### Search among crystals of space group Cm that contain sulfur for a target transverse speed of sound

It is to be determined which of 9 crystals of space group Cm that contain sulfur reaches a transverse speed of sound of 1.68 km/s, with a tolerance of 0.06 km/s. The calculations are run one candidate at a time in UPET, with PET-OMAD-S. From earlier calculations, the following values of volume per atom are available for the candidates:

| candidate | volume per atom (Å³) |
|---|---|
| MgCd2Hg3S6 | 24.61 |
| Mg3Zn2HgSe2S4 | 22.87 |
| Cu2HgGeTeSeS2 | 22.23 |
| Cd2Hg6SeS7 | 25.58 |
| Nb2SbPS2 | 18.64 |
| Zn3CdTeSe2S | 24.25 |
| Ti5SeS3 | 16.32 |
| Na2MgSnSe3S | 28.63 |
| ZnCd4SeS4 | 24.12 |

The candidates were chosen with the help of a trend seen in earlier results for crystals of space group Cm that contain sulfur: where the volume per atom is larger, the transverse speed of sound is mostly lower. The first candidate is Cu2HgGeTeSeS2, for which 1.85 km/s is obtained. Too high a value is found, so the search moves to a larger volume per atom. For Mg3Zn2HgSe2S4, with 22.87 Å³, 1.70 km/s is obtained. The target of 1.68 km/s is met within the tolerance, so this crystal is the one that was looked for.